Target: an elastic constant C44 of 42 GPa, with a tolerance of 4 GPa, from a pool of 11 crystals with the bcc structure. We calculate candidates one by one with PET-MAD-S 1.6 in UPET. We already have the mean nearest-neighbour distance for all candidates from earlier calculations. Here they are.

| candidate | mean nearest-neighbour distance (Å) |
|---|---|
| Tl | 3.410 |
| Mg | 3.080 |
| Cs | 5.345 |
| Ta | 2.866 |
| Nb | 2.871 |
| Ca | 3.816 |
| Ag | 2.836 |
| In | 3.250 |
| Na | 3.656 |
| Mo | 2.738 |
| Cr | 2.459 |

For crystals with the bcc structure, earlier results point to a pattern: when the mean nearest-neighbour distance is larger, the elastic constant C44 is mostly lower. We choose candidates with that in mind.

We start with Mo: 102 GPa. Since that is too high, we choose Ca, with a larger mean nearest-neighbour distance of 3.816 Å, and obtain 19 GPa. A straight line through the last two results puts the target at a mean nearest-neighbour distance of about 3.517 Å. The nearest remaining candidate is Tl, at 3.410 Å, and it gives 5 GPa. The result for Tl moved away from the target, against the rule of thumb, so mean nearest-neighbour distance is not all that counts. We continue. Since that is too low, we choose Ag, with a smaller mean nearest-neighbour distance of 2.836 Å, and obtain 55 GPa. From the last two results, a straight line gives a mean nearest-neighbour distance of about 2.985 Å. Closest among the rest is Mg at 3.080 Å, which gives 43 GPa. This is the crystal we were after, found after five runs.